### Candidates for a given degree of spin polarisation near the Fermi level from crystals of space group P4/mmm that contain palladium

The goal is to find, among 11 crystals of space group P4/mmm that contain palladium, a crystal with a degree of spin polarisation near the Fermi level of 41.07 %. A deviation of 2.00 % is accepted. The degree of spin polarisation near the Fermi level of each candidate is computed separately with r2SCAN in VASP 6.6.1. For each candidate, the volume per atom is already available from earlier calculations. These values are collected in the following table.

```
candidate   volume per atom (Å³)
MnFe2PdPt2                 14.22
FePd                       13.70
Mn2CoPd                    13.41
CoPd                       13.15
FePd3                      14.38
ZnNiPd2                    13.40
FeNi6Pd                    11.30
MnNi6Pd                    11.52
Mn2Pd5Pt                   14.91
CoNi6Pd                    11.19
NiPd                       12.94
```

Among crystals of space group P4/mmm that contain palladium, a larger volume per atom mostly goes with a lower degree of spin polarisation near the Fermi level. The search uses this rule to choose the next candidate.

1. The first candidate is FeNi6Pd. Its degree of spin polarisation near the Fermi level comes out as 67.45 %.
2. The result exceeds the target. So we choose CoPd, whose volume per atom is larger at 13.15 Å³. Its result is 66.85 %.
3. The target is lower than this result. A candidate with a larger volume per atom is therefore chosen. Mn2Pd5Pt, at 14.91 Å³, gives 22.52 %.
4. A straight line through the last two results puts the target at a volume per atom of about 14.17 Å³. Of the crystals left, MnFe2PdPt2 comes nearest with 14.22 Å³, and it gives 54.22 %.
5. The target is estimated at a volume per atom of about 14.51 Å³ by a straight line through the last two points, and FePd3, with 14.38 Å³, is the closest remaining choice. It gives 51.21 %.

The search does not find the wanted crystal. Its volume per atom is expected between 14.38 Å³ and 14.91 Å³, according to the results and the guiding rule. No untried candidate has a volume per atom in that interval. The best result so far belongs to FePd3, with 51.21 %. This conclusion rests on five runs in total.